The task is to find the biaxial strain in the (11-20) plane at which SiC (P6_3mc) has a mean nearest-neighbour distance of 1.892 Å, within 0.002 Å, using PBEsol calculations in VASP. The search is confined to -1.6, -0.8, 0, +0.8 and +1.6 %, as these are the only settings at which runs can be made.

At -0.8 %, the starting point, the result is 1.875 Å.

The result so far is too low, and physics points the way: stretching a crystal usually moves its atoms apart. Moving accordingly to +0.8 % gives 1.891 Å. This lands close enough to the target of 1.892 Å, and the search stops there.